This section looks for the share of Se replaced by S that gives PbSe (single layer) a lattice parameter a of 4.326 Å, within 0.008 Å. All runs use SevenNet-l3i5 in SevenNet 0.13.0. Calculations are available only at 0, 25, 50, 75 and 100 %.

The first run is at 100 %. It gives 4.248 Å. A value that is too low came from the first run. That run used a setting at the end of the range. The remaining candidates all lie on one side. 50 % comes next. The result is 4.329 Å. This is within the tolerance. The search ends here.